For AlF3 (ReO3 type), the strain along [001] under uniaxial stress is sought at which the minimum direct gap comes to 10.64 eV, within 0.02 eV. Each run is a calculation with HSE06@PBE in GPAW 26.7.0. The structures used here are those obtained from a previous relaxation with PBEsol. The set of settings at which calculations were possible is limited to -1.5, 0, +1.5 and +3 %.

At 0 %, the initial run yields 10.79 eV. As the value is too high and the direction of change is not yet known, a further calculation is performed at +3 %. It gives 10.44 eV. A straight line through the last two results reaches the target at about +1.3 %. The nearest available setting is +1.5 %, which gives 10.65 eV. With this result inside the tolerance, the search is complete after three runs.